The band gap of 9 films that contain antimony is computed candidate by candidate at the PBEsol level in the unnamed plane-wave code until a value of 1.76 eV within 0.07 eV is obtained. Values of the mean nearest-neighbour distance from earlier calculations are given below for all candidates.

```
candidate          crystal structure                     film  mean nearest-neighbour distance (Å)
Al3SbAsP(010)                     Cm                    4.1 Å                               2.3777
Li3SbO4(100)                  I4/mmm                   10.4 Å                               1.9803
Ga4BSb2As3(11-20)                R3m                    8.0 Å                               2.3829
Ti5AlSb2(101)                 I4/mcm                   11.5 Å                               2.6970
Fe2Sb3As(010)                      –  13 Å, As at the surface                               2.4315
NiSbSe(001)                    P2_13                    6.0 Å                               2.4048
BaSrCa2Sb2O(100)                I4mm                    4.8 Å                               2.6877
K5Ba2Sb3(100)                 I4/mmm                    8.7 Å                               3.4933
Al2B3SbN6(11-20)                   –   8 Å, Sb at the surface                               1.6153
```

For films that contain antimony, it is known from earlier results that the band gap is mostly smaller where the mean nearest-neighbour distance is larger. This relation is applied when candidates are chosen. A value of 0.49 eV is obtained for Ga4BSb2As3(11-20), the first candidate. Since this result is too low, a crystal with a smaller mean nearest-neighbour distance is selected next: Al2B3SbN6(11-20), with 1.6153 Å, which gives 2.50 eV. Taking a straight line through the preceding two results, a mean nearest-neighbour distance near 1.8979 Å is predicted. Among the remaining crystals, Li3SbO4(100) (1.9803 Å) is nearest and yields 1.78 eV. This crystal is therefore the one sought, and the search was ended after three runs.